I looked for the biaxial strain in the (001) plane at which the density of NbWCN (Pmma) reaches 12.40 g/cm³, within 0.04 g/cm³, by calculating it with PBEsol in VASP 6.6.1. Only -4.5, -3, -1.5 and 0 % can be used as settings.

Starting at 0 %, I obtain 12.17 g/cm³.

At this point the result was too low. It is known that stretching a crystal usually lowers its density, so the next run used −1.5 % and gave 12.42 g/cm³.

This falls within the tolerance, which ends the search after two runs.